The question is which of 13 crystals of four elements reaches a minimum direct gap of 2.70 eV, to within 0.10 eV. Each candidate is calculated in turn using r2SCAN in the unnamed plane-wave code.

Values of volume per atom from earlier calculations are collected for all candidates in the following table.

| candidate | structure | volume per atom (Å³) |
|---|---|---|
| Zr2HfGeO8 | Amm2 | 11.0 |
| ZnCd5SeS5 | P31m | 24.9 |
| MgCdSeS | Pmm2 | 25.7 |
| HfTi2SnO8 | P2 | 12.7 |
| TiZnCu2S4 | I-42m | 18.8 |
| AlGa2Sb2As | Imm2 | 26.8 |
| Sr2GaSbO6 | I4/m | 12.2 |
| CdPb3Te2Se2 | R3m | 30.3 |
| Zn4CdTeSe4 | Imm2 | 25.0 |
| Sr2HfPbO6 | P4/mmm | 14.5 |
| CuAu2PS4 | I-4 | 19.6 |
| KNa2AuO2 | I4mm | 18.2 |
| Al2GaBN4 | Pm | 9.5 |

Earlier results for crystals of four elements show that those with a larger volume per atom mostly have a smaller minimum direct gap. This was used to guide the choice of the next candidate.

For the first candidate, TiZnCu2S4, the result is 0.99 eV. The result is below the target, so we choose a crystal with a smaller volume per atom, namely Al2GaBN4 (9.5 Å³). It gives 3.89 eV. A linear estimate from the last two results points to a volume per atom of about 13.3 Å³. The closest remaining candidate is HfTi2SnO8, with 12.7 Å³, which gives 3.58 eV. Because this is too high, we move to a larger volume per atom and calculate KNa2AuO2, whose volume per atom is 18.2 Å³. This gives 2.71 eV. This is within the tolerance, and the search ended after four runs with this crystal.